Among 9 films that contain manganese, one was sought whose surface energy came to 2.260 J/m², to within 0.060 J/m². The candidates were calculated one by one with SevenNet-0, using SevenNet 0.13.0. Previous calculations supplied the mean nearest-neighbour distance of all candidates, which are set out in the following table.

| candidate | crystal structure | film | mean nearest-neighbour distance (Å) |
|---|---|---|---|
| MgMnGe(001) | P4/nmm | 12.9 Å | 2.585 |
| MnRh(110) | CsCl type | 10.6 Å | 2.586 |
| MnFeCo2(110) | P4mm | 6.9 Å | 2.414 |
| LaMnAs(100) | P4/nmm | 4.0 Å | 2.658 |
| MnNi(110) | CsCl type | 8.1 Å | 2.480 |
| MnP(001) | Pnma | 5.8 Å | 2.254 |
| MnFe5(100) | C2/m | 3.4 Å | 2.323 |
| MnB(001) | Pnma | 8.2 Å | 1.955 |
| Mn2ZnNi(110) | P4/mmm | 4.1 Å | 2.435 |

For films that contain manganese, earlier work had found that the surface energy tended to be lower when the mean nearest-neighbour distance was larger. This served as a guide in choosing candidates.

The search began with MnRh(110), which gave 1.529 J/m².

Too low a value led to MnFe5(100), whose mean nearest-neighbour distance of 2.323 Å was smaller. The calculation gave 2.229 J/m².

This crystal was therefore the one sought, and the search ended after two runs.